Using the unnamed code with PBEsol, runs at several values of the biaxial strain in the (001) plane are made until the in-plane stress of AlCo (CsCl type) is within 0.50 GPa of -2.38 GPa. Runs are available only at the following settings: -1.6, -0.8, +0.8 and +1.6 %.

The first calculation is done at +1.6 % and comes out at 5.30 GPa. Going to +0.8 % is the natural next step, because the value is too high and more stretching needs more tensile stress. The run at +0.8 % gives 2.67 GPa. A linear estimate based on the last two runs suggests -0.74 %. Since -0.8 % is the nearest setting available, that is where the next run goes. It gives -2.57 GPa. That falls within the tolerance, which completes the search in three runs.